### A chosen effective electron mass sought among crystals that contain tellurium

For 9 crystals that contain tellurium, the aim was to find one with an effective electron mass of 0.28 mₑ, within 0.01 mₑ. The effective electron mass was obtained one candidate at a time, with PBEsol+D3 in SIESTA 5.4.2.

Earlier calculations have already provided the band gap of every candidate. These values are listed here:

| candidate | structure | band gap (eV) |
|---|---|---|
| GaAgTe2 | I-42d | 0.4 |
| Rb2Te | antifluorite | 2.1 |
| Cd5TeSe2S2 | I-4m2 | 0.6 |
| K2Te | antifluorite | 2.3 |
| Li2Te | antifluorite | 2.7 |
| Zn3Te2Se | P3m1 | 0.7 |
| InBiTeSe2 | R3m | 0.3 |
| Zn3Te2S | I-4m2 | 1.3 |
| Na2Te | antifluorite | 2.2 |

Earlier results for crystals that contain tellurium show that those with a larger band gap mostly have a larger effective electron mass, and this was used to guide the choice of candidates. First, Zn3Te2Se was calculated, with a result of 0.09 mₑ. Too low a result was obtained, and the next candidate, K2Te, was picked for its larger band gap of 2.3 eV. Its result is 0.28 mₑ. After two runs, K2Te was found to meet the target, with 0.28 mₑ.